I ran PET-MAD-S 1.6+D3(BJ) in UPET to find the share of Cd replaced by Mg at which Cd4TeSeS2 (Pm) reaches a Poisson's ratio of 0.354. The tolerance was 0.001. The runs are limited to 12.5, 50, 87.5 and 100 %.

At 12.5 %, the first result is 0.366. Since the first run already used a setting at the end of the range, there was nowhere to go but back. Its value had been too high. I moved to 50 %. That run gives 0.355. That result meets the target within the tolerance. No further runs are needed.